How to search single layers for a target ionisation energy

Here we search among 11 single layers for an ionisation energy of 7.872 eV. A result within 0.100 eV counts as a match. We calculate the candidates one after another with HSE06 in VASP 6.6.1. These calculations did not relax the structures themselves. The structures had already been relaxed with PBEsol. The following table gives one value per candidate: its band gap, as found in earlier calculations.

| candidate | band gap (eV) |
|---|---|
| Zr2Hf2Se3S5 | 1.3 |
| HfSn2Se6 | 1.1 |
| Mg3Br4Cl2 | 6.5 |
| GeI2 | 2.8 |
| Bi2BrClO2 | 3.6 |
| CrGaBr6 | 3.4 |
| LiBr | 6.5 |
| BiBrO | 3.4 |
| ZrHfO4 | 6.2 |
| GeP | 2.4 |
| Zr2HfSe6 | 1.1 |

Among single layers, a larger band gap mostly goes together with a higher ionisation energy, as earlier results show. This gives us a useful hint for choosing the next candidate. We begin the search with GeP. The result is 6.008 eV. Too low. So the next pick has a larger band gap. Mg3Br4Cl2, with 6.5 eV, gives 8.411 eV. If we draw a straight line through the last two results, it reaches the target at a band gap of roughly 5.6 eV. The closest remaining candidate is ZrHfO4 (6.2 eV), which gives 8.959 eV. The result for ZrHfO4 does not follow the rule of thumb and moves away from the target. So we should not rely on the band gap alone. The search continues. To bring the value down, a crystal with a smaller band gap is needed. Bi2BrClO2, with a band gap of 3.6 eV, gives 7.916 eV. This falls within the tolerance, so the search is complete after four runs, and this crystal is our answer.